### Identification of a crystal with a target density among crystals of three elements

Among 14 crystals of three elements, one is to be found whose density equals 12.499 g/cm³ within a tolerance of 0.400 g/cm³. The candidates are calculated one after another, with r2SCAN in the unnamed code.

Below, each candidate is listed together with its known mean atomic mass.

| candidate | mean atomic mass (u) |
|---|---|
| Ti2RuSi2 (P4/mbm) | 50.59 |
| Al6Cu3Ir (P3m1) | 54.48 |
| PtIrSi2 (Pmn2_1) | 110.87 |
| SrTiO3 (P6_3/mmc) | 36.70 |
| VPdPt (Pmmm) | 117.48 |
| InPt5Si (P4/mmm) | 159.76 |
| Al2CuPt3 (P4/mmm) | 117.12 |
| SrCuSb (P6_3/mmc) | 90.98 |
| TiAlNi2 (Heusler) | 48.06 |
| Ga5As3P2 (R3m) | 63.53 |
| SrZn2Ag (P4/mmm) | 81.56 |
| MgScZn2 (Heusler) | 50.01 |
| HfAlW (P-6m2) | 129.77 |
| Ge2SnPb (Pmm2) | 117.79 |

For crystals of three elements, earlier results indicate that the density is mostly higher where the mean atomic mass is higher. This trend is used in choosing the next candidate.

1. The first candidate is Ti2RuSi2, and its density is found to be 5.787 g/cm³.
2. This is too low, so a crystal with a higher mean atomic mass is taken next: PtIrSi2, whose mean atomic mass is 110.87 u. It gives 12.612 g/cm³.

This result is within the tolerance of the target, so the search among the crystals is complete.